The target here is a minimum direct gap of 2.59 eV for NaYGe2O6 (P4/mmm), accepted within 0.05 eV. Runs at different values of the pressure are calculated with PBEsol in VASP until one meets it. Runs are available only at the following settings: 0, 4, 8 and 16 GPa.

The starting point is 16 GPa, and the result there is 3.04 eV. The first run used the setting at one end of the available range, and its result was too high. Only settings on one side of it remain, so the next run uses 4 GPa, which gives 2.34 eV. The last two results define a straight line that reaches the target at about 8.3 GPa. Since the closest setting available is 8 GPa, the next run uses it and gives 2.58 eV. This value matches 2.59 eV within the tolerance, which ends the search.

Here is the complete set of runs from this workflow, arranged by the order of execution.

| pressure (GPa) | minimum direct gap (eV) |
|---|---|
| 16 | 3.04 |
| 4 | 2.34 |
| 8 | 2.58 |